# A chosen effective hole mass sought among crystals that contain zinc

The question was which of 11 crystals that contain zinc has an effective hole mass of 0.209 mₑ, within 0.009 mₑ. The effective hole mass was calculated with LDA in SIESTA 5.4.2, for one candidate at a time.

The table below gives the band gap for each candidate, as obtained in earlier calculations.

| candidate | structure | band gap (eV) |
|---|---|---|
| Zn2TeSe | P3m1 | 0.526 |
| Mg2ZnBeTe4 | R3m | 1.923 |
| MgZn2C3N6 | C2/m | 2.231 |
| MgZnCdTeSe2 | Cmc2_1 | 1.259 |
| Zn2Cd4SeS5 | P3m1 | 0.758 |
| Mg2Zn3CdTe2Se4 | Cm | 0.886 |
| Zn3TeS2 | P3m1 | 0.348 |
| ZnInPTe | R3m | 0.516 |
| LiZnSb | P6_3mc | 0.388 |
| Zn5HgSe6 | Pm | 0.656 |
| ZnSiSbAs | I2_12_12_1 | 0.359 |

For crystals that contain zinc, a larger band gap has been found in earlier results to go mostly with a larger effective hole mass. The choice was guided by this.

The first calculation was done for ZnInPTe and gave an effective hole mass of 0.147 mₑ. To bring the result up, Zn2Cd4SeS5 was taken next, as its band gap of 0.758 eV is larger. It gave 0.347 mₑ. By a linear estimate through the last two results, the target lies at a band gap of about 0.591 eV. Among the remaining candidates, Zn2TeSe is closest, at 0.526 eV, and gave 0.205 mₑ. This crystal is therefore the one that was looked for, and the search was ended there.